# Reaching a target lattice parameter b in Ba3Ti2PbO9 (Amm2) through the pressure

Runs with CHGNet 0.3.0 in the chgnet package were used to locate the pressure at which the lattice parameter b of Ba3Ti2PbO9 (Amm2) equals 17.076 Å to within 0.050 Å. We can run the calculations at 0, 4, 8 and 16 GPa and at no other setting.

Starting at 0 GPa, the result is 17.637 Å.

So far the value is too high. The next setting follows from the fact that pressure usually shortens the lattice parameters, which points to 4 GPa. Its result is 17.372 Å.

A linear estimate from the last two points puts the target near 8.5 GPa. The closest setting that can be run is 8 GPa, and it gives 17.219 Å.

The last step helped but did not go far enough. At 16 GPa, further in the same direction, the result is 16.984 Å.

The target of 17.076 Å lies between the results for the neighbouring settings 8 GPa and 16 GPa, but neither is within the tolerance. The closer one is 16 GPa, at 16.984 Å. A straight line between the two results reaches the target at about 12.9 GPa.